## Identification of a crystal with a given volume per atom among crystals that contain gallium

The target is a volume per atom of 30.16 Å³, with a tolerance of 0.60 Å³, and the candidates are 8 crystals that contain gallium. Their volume per atom is calculated individually with PBEsol in SIESTA. The following table lists the candidates together with the mean atomic mass of each, already known.

<table>
<tr><th>candidate</th><th>structure</th><th>mean atomic mass (u)</th></tr>
<tr><td>GaInCu2O4</td><td>Imm2</td><td>47</td></tr>
<tr><td>Al3Ga3Sb5P</td><td>P3m1</td><td>77</td></tr>
<tr><td>Y2AlGaO6</td><td>P-6m2</td><td>37</td></tr>
<tr><td>Ga2In2Sb3As</td><td>R3m</td><td>101</td></tr>
<tr><td>GaAg3Au3Sb</td><td>R3m</td><td>138</td></tr>
<tr><td>Al3Ga2Sb4As</td><td>Cm</td><td>78</td></tr>
<tr><td>NbGa3</td><td>I4/mmm</td><td>76</td></tr>
<tr><td>Zn2GaIn3O8</td><td>R-3m</td><td>48</td></tr>
</table>

Within crystals that contain gallium, those with a higher mean atomic mass have in earlier results mostly shown a larger volume per atom. The next candidate is chosen with this in mind.

Y2AlGaO6 is calculated first and gives 12.05 Å³. Being below the target, the result points to a crystal with a higher mean atomic mass. For Ga2In2Sb3As, with 101 u, the calculation gives 30.33 Å³. The crystal sought has thereby been found, after two runs in total.